Which biaxial strain in the (0001) plane gives Si3N4 (P31c) a band gap of 6.763 eV, within 0.030 eV? Calculations with HSE06@PBE, carried out in GPAW, settle this. The geometries used here come from an earlier relaxation with PBEsol. Calculations are available only at -3.6, -2.4, -1.2 and 0 %.

The initial run is made at -2.4 % and gives 6.584 eV.

Since the value is too low and one run gives no trend, a further run follows at 0 %. It gives 6.135 eV.

A linear estimate based on the two most recent runs gives about -3.4 %. The nearest setting available is -3.6 %, and the result there is 6.753 eV.

This lies within the tolerance of the target, and the search ends.